**MoSnSe2S2 (P3m1): finding the biaxial strain in the (0001) plane that gives a chosen density**

Which biaxial strain in the (0001) plane puts the density of MoSnSe2S2 (P3m1) at 5.65 g/cm³, within 0.01 g/cm³? Calculations with r2SCAN+rVV10 in the unnamed plane-wave code settle it. Runs are only available at -0.75, 0, +0.75 and +1.5 %.

First run at +0.75 %, result 5.54 g/cm³.

Since stretching a crystal usually lowers its density and the value so far is too low, -0.75 % is the next setting to try. It gives 5.66 g/cm³.

This is within the tolerance, and the search is done.